**Locating a target substitution energy among bismuth-doped crystals**

Calculations with PBEsol in VASP, made for one candidate at a time, are to find which of 8 bismuth-doped crystals has a substitution energy of 1.7 eV, within 0.2 eV.

Previous calculations provide the change in volume per atom for all candidates.

```
candidate     crystal structure                                                             defect  change in volume (%)
Au5Sb                       R32                                         Bi-doped, cell of 24 atoms                  1.05
Al2CdSnO6                 P-3m1                                         Bi-doped, cell of 40 atoms                 -1.24
Zn6Be2TeSeS6                 Pm                                         Bi-doped, cell of 32 atoms                  2.86
Si2GeN4                      Cc                                         Bi-doped, cell of 28 atoms                  4.90
MgGa2GeN4                  Pmm2  Bi-doped, +2% biaxial strain in the (001) plane, cell of 32 atoms                  2.84
ScAuSn             half-Heusler                                         Bi-doped, cell of 24 atoms                  1.08
K2BaMgP2O8                P-3m1                                         Bi-doped, cell of 42 atoms                  5.03
MnCuSb                    I-4m2                                         Bi-doped, cell of 24 atoms                  1.12
```

For bismuth-doped crystals, previous results indicate that the substitution energy is mostly higher where the change in volume per atom is larger. The search uses this to select candidates.

For Bi-doped K2BaMgP2O8, the first candidate, the calculated substitution energy is 8.5 eV. This is too high, so a crystal with a smaller change in volume per atom comes next: Bi-doped Au5Sb, with a change in volume per atom of 1.05 %. It gives 0.1 eV. A straight line through the last two results suggests a change in volume per atom near 1.81 %. Bi-doped MnCuSb, at 1.12 %, is the nearest remaining candidate and yields 0.6 eV. The result is too low. The next candidate therefore has a larger change in volume per atom: Bi-doped MgGa2GeN4, at 2.84 %, which gives 3.5 eV. After four runs, the search closes without a crystal of the required kind. The rule applied throughout, together with the values obtained, points to a change in volume per atom between 1.12 % and 2.84 %, yet no remaining candidate lies in that range. Of the computed crystals, Bi-doped MnCuSb comes nearest, with 0.6 eV.